Calculations with r2SCAN in VASP 6.6.1 were used to find the pressure at which the volume per atom of In3Sb2P (I4/mmm) is 24.8 Å³, within 0.1 Å³. The setting can only take the values 0, 1, 2 and 3 GPa.

The initial calculation at 2 GPa gives 25.1 Å³. The value so far is too high. Since pressure lowers the volume per atom, the next setting to try is 3 GPa, which gives 24.8 Å³. This meets the target within the tolerance. Total: two runs.